PET-OMAD-S calculations in UPET 0.3.1 are used to find, among 10 crystals of three elements, one with a bulk modulus of 180 GPa. A result within 8 GPa counts as a match. Candidates are calculated one by one. Earlier calculations give the mean nearest-neighbour distance of each candidate. They are listed below.

```
candidate         structure  mean nearest-neighbour distance (Å)
RbZnF3     cubic perovskite                                 2.22
ZnGeO3                  R-3                                 1.90
Zr2TaC3              I4/mmm                                 2.25
SrIF                 P4/nmm                                 2.78
Ga2TeS                 R-3m                                 2.71
W3Mo5N8               P-3m1                                 2.15
LiGaC              P6_3/mmc                                 2.20
Ge2SnS3                  Cm                                 2.54
BeHgS2               P6_3mc                                 2.19
GaIn3As4              P-43m                                 2.54
```

The choice is guided by earlier results for crystals of three elements. In these, a larger mean nearest-neighbour distance mostly comes with a lower bulk modulus. The search starts with LiGaC. The result is 81 GPa. The result is below the target. The next candidate should have a smaller mean nearest-neighbour distance. ZnGeO3, at 1.90 Å, gives 180 GPa. This crystal is the match. The search took two runs.